The aim is to find, among 14 films that contain sulfur, one with an electron affinity of 1.5 eV to within 0.1 eV. Each candidate was calculated in turn with r2SCAN in the unnamed code. Earlier calculations give the band gap of each candidate:

| candidate | crystal structure | film | band gap (eV) |
|---|---|---|---|
| ZnCd2Se2S(100) | I-4m2 | 8.4 Å | 1.9 |
| SiS2(110) | I-42d | 11.7 Å | 2.8 |
| InCdSbS(11-20) | R3m | 4.4 Å | 2.3 |
| SrCu2SiS4(100) | I-42m | 9.2 Å | 1.7 |
| Cd2SeS(110) | I-42d | 4.2 Å | 2.4 |
| Pb2SeS(110) | P4mm | 12.3 Å | 1.6 |
| Sr4Ca6S5F10(11-20) | – | 10 Å, Sr at the surface | 3.2 |
| Al2CS(11-20) | R3m | 3.5 Å | 2.3 |
| PbSbS2Br(100) | C2/m | 13.7 Å | 1.2 |
| HgGeS(11-20) | P3m1 | 8.9 Å | 0.9 |
| GeSnSeS(11-20) | R3m | 4.0 Å | 1.4 |
| SrSO3(010) | P2_1/m | 10.5 Å | 4.5 |
| ZnS(11-20) | wurtzite | 5.8 Å | 3.3 |
| ScTlS2(11-20) | P6_3/mmc | 5.6 Å | 1.6 |

Among earlier results for films that contain sulfur, those with a larger band gap mostly have a smaller electron affinity, which guides the choice here. Starting with HgGeS(11-20), we obtain 4.4 eV. That is too high, so next is a crystal with a larger band gap: ZnS(11-20), at 3.3 eV. It gives 3.2 eV. The value is too high, so the next candidate, SrSO3(010), has a larger band gap (4.5 eV). It yields 1.5 eV. This crystal matches the target of 1.5 eV, and the search stops.